# Finding the biaxial strain in the (10-10) plane that gives Si5Ge2SnC4 (P3m1) its wanted mean nearest-neighbour distance

Calculations with GFN1-xTB in tblite tell us at which biaxial strain in the (10-10) plane the mean nearest-neighbour distance of Si5Ge2SnC4 (P3m1) equals 2.019 Å within 0.002 Å. The available runs use -1.5, 0, +1.5 and +3 %, and nothing lies in between.

A first run at 0 % returns 2.008 Å.
At this point the value is too low. The next run uses +3 %, because stretching a crystal usually moves its atoms apart, and it gives 2.028 Å.
The last two runs, joined by a straight line, point to about +1.7 %. At +1.5 %, the nearest available setting, we find 2.019 Å.
With this value inside the tolerance, no further run is needed.